We are given 9 iron-doped crystals that contain boron and need one with a substitution energy of 0.46 eV, to within 0.03 eV. Candidates are calculated one by one using PET-OMat-S in UPET.

Before starting, we collect the change in volume per atom of each candidate from earlier calculations in a table.

```json
[
  {"candidate": "Re2B", "crystal structure": "I4/mcm", "defect": "Fe-doped, cell of 24 atoms", "change in volume (%)": -1.3},
  {"candidate": "RuB2", "crystal structure": "Pmmn", "defect": "Fe-doped, cell of 24 atoms", "change in volume (%)": -1.9},
  {"candidate": "OsB2", "crystal structure": "Pmmn", "defect": "Fe-doped, cell of 24 atoms", "change in volume (%)": -2.1},
  {"candidate": "Ta2VB6", "crystal structure": "R-3m", "defect": "Fe-doped, cell of 36 atoms", "change in volume (%)": 0.1},
  {"candidate": "Ru2B3", "crystal structure": "P6_3/mmc", "defect": "Fe-doped, cell of 40 atoms", "change in volume (%)": -1.0},
  {"candidate": "CoB", "crystal structure": "Pnma", "defect": "Fe-doped, cell of 32 atoms", "change in volume (%)": 0.1},
  {"candidate": "W2B", "crystal structure": "I4/mcm", "defect": "Fe-doped, −2% biaxial strain in the (001) plane, cell of 24 atoms", "change in volume (%)": -1.1},
  {"candidate": "MnB2", "crystal structure": "P6/mmm", "defect": "Fe-doped, cell of 24 atoms", "change in volume (%)": -1.0},
  {"candidate": "Mn2AlB2", "crystal structure": "Cmmm", "defect": "Fe-doped, cell of 25 atoms", "change in volume (%)": 0.0}
]
```

Earlier results for iron-doped crystals that contain boron show that those with a larger change in volume per atom mostly have a higher substitution energy. This guides the choice of the next candidate.

For Fe-doped Re2B, the first candidate, the result is -0.06 eV. As the value falls short of the target, the next candidate should have a larger change in volume per atom. This is Fe-doped Ru2B3, at -1.0 %, which gives 0.44 eV. That result matches the target of 0.46 eV, and the search stops after two runs.